For Fe3PdN (Pm-3m), the biaxial strain in the (001) plane was sought at which the volume per atom equalled 11.299 Å³ to within 0.030 Å³. The volume per atom was calculated with MACE-MPA-0 using MACE. The calculations were restricted to -2.4, -1.2, 0, +1.2 and +2.4 %, and no other settings were available.

Starting at -1.2 %, the calculation gave a value of 11.127 Å³. The current value was too low, and because stretching a crystal usually gives it more volume, the search turned to the side this implied. At +1.2 % the result was 11.440 Å³. A linear estimate from the last two runs placed the target near +0.1 %. The run was made at the closest available setting, 0 %, and gave 11.286 Å³. As this was within the tolerance, the search stopped at that point.